Calculations with MACE-MPA-0 in MACE were used to determine the pressure at which TiTaC2 (P4/mmm) attains a lattice parameter c of 4.3461 Å, within 0.0030 Å. Only the settings 0, 5, 10 and 15 GPa are accessible in the present set of runs.

Starting from 0 GPa, we obtain 4.3898 Å. At this stage the result was too high. It is known that pressure usually shortens the lattice parameters, so 5 GPa was chosen next, giving 4.3680 Å. A straight line through the last two runs reaches the target at about 10.0 GPa. The nearest available setting, 10 GPa, gives 4.3479 Å. The result agrees with the target of 4.3461 Å within the tolerance, so the search stopped here.